Which biaxial strain in the (0001) plane gives ZrPt3Te3Se5 (P3m1) a density of 8.89 g/cm³, within 0.02 g/cm³? Runs with PBE+D3(BJ) in VASP settle it. Calculations can be done at -1, 0, +1 and +2 % and at no other setting.

At +1 % the result is 8.77 g/cm³. The value so far is too low. Since stretching a crystal usually lowers its density, the next setting is -1 %. It gives 8.92 g/cm³. The target sits between the runs at -1 % and +1 %, so the next run is at 0 %, with 8.84 g/cm³. No setting meets the target. -1 % and 0 % are neighbours, and the target lies between their results, but neither is within the tolerance. The closest is -1 %, with 8.92 g/cm³. A straight line between the two results reaches 8.89 g/cm³ at about -0.6 %.